## A wanted band gap for ScAl3O6 (Cm), reached by changing the biaxial strain in the (100) plane

The band gap of ScAl3O6 (Cm) should reach 4.23 eV within 0.01 eV. The biaxial strain in the (100) plane is varied to find the point. Method: PBE, program: CP2K 2026.2. The available settings are -0.5, 0, +0.5 and +1 %. No others can be run.

The search starts at 0 %, which gives 4.27 eV.

This is too high. One run does not show which way to go, so a second run is made at -0.5 %. It gives 4.23 eV. This is close enough. The search is complete after two runs.